Target: a lattice parameter a of 4.3900 Å for TaNbTl2S5O (Pmmm), within 0.0020 Å. Calculations with PET-OMAD-S in UPET 0.3.1 search over pressure. Only the settings 0, 1, 2 and 3 GPa are available for runs.

Run one: 0 GPa, with 4.4275 Å.
Because pressure usually shortens the lattice parameters, a value that is too high points to 2 GPa. That setting gives 4.4013 Å.
On a straight line through the last two points, the target lies at about 2.9 GPa. A run at the nearest setting, 3 GPa, gives 4.3890 Å.
The result lies within tolerance, and the search is complete after three runs.